For CoNiPt2Si2 (R3m), the aim was to find the pressure at which the lattice parameter a reaches 4.0413 Å, to within 0.0030 Å. The calculations were made with PBEsol in GPAW 26.7.0. As it stands, we can compute results at 0, 3, 6 and 12 GPa and at no other settings.

A first run at 0 GPa gave a value of 4.0707 Å. With the result too high, I relied on the fact that pressure usually shortens the lattice parameters. That points towards 6 GPa, which gave 4.0395 Å. As this is within the tolerance, no further runs were needed. The search took two runs in total.